Exercise: find the biaxial strain in the (10-10) plane for which the in-plane stress of Ba2SrSi6 (P-3m1) equals -0.8 GPa to within 0.2 GPa. We use PBEsol, as implemented in GPAW 26.7.0. The allowed settings are -1.5, -0.75, +0.75 and +1.5 %, and no others.

We begin at -1.5 %. The result is -1.6 GPa. The value so far is too low. We know that more stretching needs more tensile stress. This tells us which side to search. The next setting is -0.75 %, and it gives -0.8 GPa. The value matches the target within the tolerance. The search is complete after two runs.